Using PET-OMat-S in UPET, we look for the strain along [001] under uniaxial stress at which TiSiGe (F222) has a mean nearest-neighbour distance of 2.6162 Å, give or take 0.0050 Å. In this workflow the setting can take the values -3, -1.5, 0, +1.5 and +3 % and nothing in between.

A first run at -3 % yields 2.5513 Å. So far the result is too low, and stretching a crystal usually moves its atoms apart. The search therefore moves to 0 %, on the side that corrects this, and obtains 2.5957 Å. Fitting a straight line to the last two runs places the target at about +1.4 %. We take +1.5 %, the nearest available setting, which yields 2.6191 Å. The result is within the tolerance, which ends the search.